# On the biaxial strain in the (001) plane at which GaAl3N4 (Cm) attains a set mean nearest-neighbour distance

At which biaxial strain in the (001) plane does the mean nearest-neighbour distance of GaAl3N4 (Cm) come to 1.871 Å, within 0.001 Å? Calculations with LDA, run in CP2K 2026.2, are used to answer this. Only the settings -2.25, -1.5, -0.75 and 0 % can be used for runs.

At 0 %, the first result is 1.880 Å. The value so far is too high. Since stretching a crystal usually moves its atoms apart, -0.75 % was run next. It gave 1.873 Å. Not far enough yet. Continuing in the same direction, the run at -1.5 % gives 1.867 Å. The search ends without a match. Between -1.5 % and -0.75 %, which are adjacent settings, the target of 1.871 Å is crossed, but neither result is within the tolerance. Closest: -0.75 %, giving 1.873 Å. By linear interpolation, the target would be reached at about -1.00 %.